Using GPAW with PBEsol, I determine at which biaxial strain in the (001) plane the volume per atom of Si3GeO8 (C2) is 14.22 Å³, to within 0.06 Å³. The set of settings I can compute is fixed to -2, -1, 0, +1 and +2 %, and no other setting can be checked.

My first calculation is at 0 %, with a result of 14.54 Å³.
So far the value is too high. It is known that stretching a crystal usually gives it more volume. I therefore choose −1 % as the next setting and obtain 14.25 Å³.
With this the target is met, and I close the search after two runs.